Crystals that contain gallium screened for a wanted minimum direct gap

Which of 16 crystals that contain gallium has a minimum direct gap of 1.0 eV, within 0.1 eV? We calculated the minimum direct gap with PW91 in FLEUR, one candidate at a time. Before these calculations, the structures were relaxed with PBEsol. For each candidate, the table gives the known mean atomic mass.

| candidate | structure | mean atomic mass (u) |
|---|---|---|
| GaAlN2 | Pmc2_1 | 31.2 |
| YGa2InN4 | P-42m | 49.9 |
| Al2GaAs3 | P3m1 | 58.1 |
| GaAlN2 | Pmn2_1 | 31.2 |
| Sc2GaN3 | I4/mmm | 33.6 |
| GaInAg2O4 | P2/m | 58.0 |
| GaCuO2 | P6_3/mmc | 41.3 |
| AlGa2BN4 | Pm | 29.2 |
| GaN | zinc blende | 41.9 |
| GaInAsP | Pmm2 | 72.6 |
| YGaN2 | P-3m1 | 46.7 |
| ScGa2InO6 | R3 | 39.5 |
| ScGa2InN4 | P3m1 | 44.4 |
| LaGaO3 | cubic perovskite | 51.3 |
| ScGaIn2N4 | Cm | 50.0 |
| GaInN2 | R-3m | 53.1 |

Earlier results for crystals that contain gallium show that those with a higher mean atomic mass mostly have a smaller minimum direct gap. We used this to guide the choice.

For GaInAsP, the first candidate, the minimum direct gap is 0.3 eV.

To raise the result, we chose Al2GaAs3, whose mean atomic mass is lower (58.1 u). This gives 1.1 eV.

The result is within the tolerance, so the search ends with this crystal after two runs.